**The biaxial strain in the (0001) plane at which InCuO2 (P6_3/mmc) attains a prescribed density**

The aim is to find the biaxial strain in the (0001) plane at which the density of InCuO2 (P6_3/mmc) reaches 6.665 g/cm³ within 0.010 g/cm³. Each run uses PBEsol in GPAW. Only the settings -3, -2, -1 and 0 % are available for calculation.

The first run, at 0 %, gives 6.399 g/cm³.

The last result was too low. The relevant physical fact is that stretching a crystal usually lowers its density. Accordingly, −2 % was chosen next. This run gave 6.577 g/cm³.

A straight line through the last two runs reaches the target at about −3.0 %. The nearest available setting is −3 %, which gives 6.671 g/cm³.

The deviation from 6.665 g/cm³ is within the tolerance. In total, the search took three runs.